Using PBEsol in Quantum ESPRESSO 7.5, we determine at which biaxial strain in the (0001) plane the basal-plane lattice thermal conductivity at 300 K of Al2BP3 (P3m1) comes to 31.77 W/(m K), within 0.80 W/(m K). The data set covers the settings -2.4, -1.6, -0.8 and 0 % and no others.

The search starts at 0 %, and the value there is 29.60 W/(m K).

Run one used an extreme setting and fell short of the target. With only one direction left to try, −0.8 % came next and gave 33.80 W/(m K).

The target of 31.77 W/(m K) lies between the results for −0.8 % and 0 %, which are neighbouring settings, but neither result is within the tolerance. The closer of the two is −0.8 %, at 33.80 W/(m K). A straight line between the two results reaches the target at about −0.41 %.